In this protocol the ionisation energy of 11 films that contain nitrogen is calculated one crystal after the other with r2SCAN in the unnamed plane-wave code until one of them reaches 3.471 eV within 0.080 eV. Values of the mean nearest-neighbour distance from earlier calculations are available for all candidates and are listed below.

\begin{tabular}{lrrr}
\hline
candidate & crystal structure & film & mean nearest-neighbour distance (Å) \\
\hline
Sc4AlN5(100) & I4/m & 6.9 Å & 2.05 \\
Ge3N4(0001) & P6\_3/m & 7.8 Å & 1.79 \\
Sc5AlN6(100) & C2/m & 13.2 Å & 2.15 \\
Mg2TaN3(010) & C2/m & 13.9 Å & 2.07 \\
Ca2PN3(001) & Cmce & 16.8 Å & 1.89 \\
AlBN2(010) & Pmc2\_1 & 15.1 Å & 1.66 \\
Zn2GaNO2(100) & Cmc2\_1 & 4.8 Å & 1.90 \\
Al3InN4(11-20) & P3m1 & 8.0 Å & 1.87 \\
Sc3AlN4(010) & C2/m & 4.7 Å & 2.01 \\
Li2SnN2(11-20) & P-3m1 & 8.1 Å & 2.06 \\
Li5NCl2(11-20) & R-3m & 9.0 Å & 2.12 \\
\hline
\end{tabular}

Since earlier results for films that contain nitrogen show a lower ionisation energy mostly accompanying a larger mean nearest-neighbour distance, this relation serves as a guide in the search.

1. The first candidate is Sc4AlN5(100), for which the ionisation energy comes out as 3.739 eV.
2. To bring the value down toward the target, a crystal with a larger mean nearest-neighbour distance is chosen next: Mg2TaN3(010), at 2.07 Å, which gives 4.660 eV.
3. The result for Mg2TaN3(010) moved away from the target, contrary to the rule of thumb, so the mean nearest-neighbour distance is evidently not the only factor. The search continues nonetheless. Since the result lies above the target, we turn to a crystal with a larger mean nearest-neighbour distance, namely Sc5AlN6(100) at 2.15 Å. It gives 3.439 eV.

With this value inside the tolerance, the crystal sought has been found, and the search ends after three runs.